Which biaxial strain in the (001) plane gives TiSiN2O (P2_1) the minimum direct gap we want

The question is at which biaxial strain in the (001) plane the minimum direct gap of TiSiN2O (P2_1) reaches 2.807 eV, within 0.009 eV. I answer it with MS2 calculations in VASP 6.6.1. The structures come from an earlier relaxation with r2SCAN, not with the method used here. The available runs cover 0, +1.5, +3 and +4.5 %, with nothing in between.

The first result, at +3 %, is 2.698 eV. That is too low, and one run does not tell me which way to go, so I make a second run at +1.5 %. It gives 2.758 eV.

The linear estimate from the last two runs puts the target at about +0.3 %. At 0 %, the closest setting I can use, the value is 2.809 eV. That result is close enough to 2.807 eV, and the search ends after three runs.

Here are all of those runs in one table, in the order I made them.

| strain (%) | minimum direct gap (eV) |
|---|---|
| 3 | 2.698 |
| 1.5 | 2.758 |
| 0 | 2.809 |